**Screening crystals of four elements by formation energy**

Among 12 crystals of four elements, which one has a formation energy of -1.88 eV/atom (within 0.10 eV/atom)? We compute candidates singly with r2SCAN in VASP. The table below lists the mean nearest-neighbour distance for each candidate, taken from earlier calculations.

<table>
<tr><th>candidate</th><th>structure</th><th>mean nearest-neighbour distance (Å)</th></tr>
<tr><td>Sr2YFeO6</td><td>Fm-3m</td><td>2.0797</td></tr>
<tr><td>TaPtIrW</td><td>Pmm2</td><td>2.7616</td></tr>
<tr><td>Ba2TiSnO6</td><td>Pmm2</td><td>2.1399</td></tr>
<tr><td>TaNbCN</td><td>Pmm2</td><td>2.2423</td></tr>
<tr><td>Sr2TiRuO6</td><td>Fm-3m</td><td>2.1168</td></tr>
<tr><td>HfTi3NbN5</td><td>I4mm</td><td>2.1245</td></tr>
<tr><td>TaNb2Al2W3</td><td>C2</td><td>2.6045</td></tr>
<tr><td>Al2In4SbP5</td><td>Cm</td><td>2.4837</td></tr>
<tr><td>Sr2CaMoO6</td><td>Fm-3m</td><td>2.1419</td></tr>
<tr><td>Hf2Ti2NbN5</td><td>Imm2</td><td>2.1771</td></tr>
<tr><td>In3AgAs2Te2</td><td>P-4m2</td><td>2.7036</td></tr>
<tr><td>Hf2Ni8As3P</td><td>Amm2</td><td>2.3411</td></tr>
</table>

Earlier results on crystals of four elements guide the search. In that group, crystals whose mean nearest-neighbour distance is larger mostly have a higher formation energy.

1. A first calculation for Al2In4SbP5 yields -0.38 eV/atom.
2. That is too high, so we take a crystal with a smaller mean nearest-neighbour distance: Ba2TiSnO6, with 2.1399 Å. It gives -2.98 eV/atom.
3. A linear estimate from the last two results suggests a mean nearest-neighbour distance of roughly 2.2854 Å. The closest remaining candidate is TaNbCN (2.2423 Å), which yields -0.85 eV/atom.
4. Fitting a straight line to the last two results places the target at a mean nearest-neighbour distance of about 2.1928 Å. Hf2Ti2NbN5, at 2.1771 Å, is the closest of those left, and its result is -1.81 eV/atom.

This meets the target -1.88 eV/atom, so this crystal is the one we look for. The search ends after four runs.